Search log for Si3C (Fmm2): which thickness of a film with (100) faces gives a mean nearest-neighbour distance of 1.8720 Å, with a tolerance of 0.0010 Å? Each point is a PET-OMat-S calculation in UPET. Of all possible settings, only 5.1, 6.8, 8.5 and 10.2 Å can be used in a run.

Run 1, at 5.1 Å, comes out at 1.8645 Å.

With the starting run at the edge of the range and its value too low, all remaining candidates lie on one side. Result for 6.8 Å: 1.8716 Å. That is within tolerance, so the search stops here.